Question for this entry: at which biaxial strain in the (001) plane does the volume per atom of Nb2AsP (Imm2) come to 16.207 Å³ (within 0.020 Å³)? I answer it with PBEsol runs in GPAW. For this, I am restricted to runs at -2.25, -1.5, -0.75 and 0 %.

Run 1 at 0 %: 16.326 Å³. The current value is too high, and stretching a crystal usually gives it more volume. That points me to -1.5 %, which came out at 16.089 Å³. Drawing a straight line through the last two points puts the target near -0.75 %. At -0.75 %, the nearest available, the result is 16.206 Å³. That matches 16.207 Å³ within tolerance. Done.